This search targets a Drude plasma energy of 2.964 eV, within 0.020 eV, for WSi2 (I4/mmm). The variable is the biaxial strain in the (001) plane, and PBEsol calculations in the unnamed plane-wave code supply each value. Only the settings -2.25, -1.5, -0.75 and 0 % enter the calculations, so the answer must come from among them.

A first run at 0 % returns 2.784 eV. With the first run at the edge of the range and its value too low, every remaining candidate lies on one side. The search turns to −1.5 % and obtains 2.973 eV.

This meets the target of 2.964 eV within the tolerance, so no further runs are needed. An interpolation between the runs locates exactly 2.964 eV near −1.429 %.